Reaching a target uniaxial stress for GeSnSe4 (P-3m1) by varying the strain along [0001] under uniaxial stress

We look for the strain along [0001] under uniaxial stress that brings the uniaxial stress of GeSnSe4 (P-3m1) to −0.7 GPa, with a tolerance of 0.1 GPa. The calculations use r2SCAN+D3(BJ) as implemented in VASP. The choice is restricted to the settings -2.4, -1.2, +1.2 and +2.4 %, since runs are possible at these values only.

A first calculation at +2.4 % yields 0.6 GPa.

It is well established that more stretching needs more tensile stress. With the current value too high, the sensible next choice is +1.2 %, and it yields 0.3 GPa.

From a linear estimate based on the last two runs, the target lies at about −2.8 %. Running at −2.4 %, the nearest available setting, yields −0.8 GPa.

Since this lies within the tolerance, no further runs are needed.